### Screening crystals of space group Cm for a specified volume per atom

Among 12 crystals of space group Cm, one is sought whose volume per atom lies within 0.9 Å³ of 16.3 Å³. Each candidate is calculated in turn with r2SCAN in VASP.

Known mean atomic mass of the candidates:

| candidate | mean atomic mass (u) |
|---|---|
| Al2GaInSbAsP2 | 62.14 |
| Mg3Sc2Al3InO12 | 26.22 |
| Cs2RbKS6 | 58.27 |
| Cd2PbTe2Se | 127.70 |
| ScAl3B2N6 | 19.30 |
| Ta3Nb3AsP5 | 87.61 |
| ZrHfN2O | 62.75 |
| HgCdTe2 | 142.05 |
| Sc2Ge2Te3S2 | 75.79 |
| In2CdSnAs3P | 89.56 |
| Si4Ge5Sn2C | 60.41 |
| Co2NiRhRu | 76.11 |

For crystals of space group Cm, previous results show that the volume per atom is mostly larger where the mean atomic mass is higher. The next candidate is chosen with this in mind. First to be calculated is ZrHfN2O, with 12.0 Å³. Below target. Next: Co2NiRhRu, higher mean atomic mass (76.11 u). Result: 12.1 Å³. Since the value lies below the target, In2CdSnAs3P is chosen for its higher mean atomic mass of 89.56 u. Its result is 27.7 Å³. The result exceeds the target. The next candidate therefore has a lower mean atomic mass: Ta3Nb3AsP5 (87.61 u), which gives 16.1 Å³. This is the crystal that was sought, and the search ends.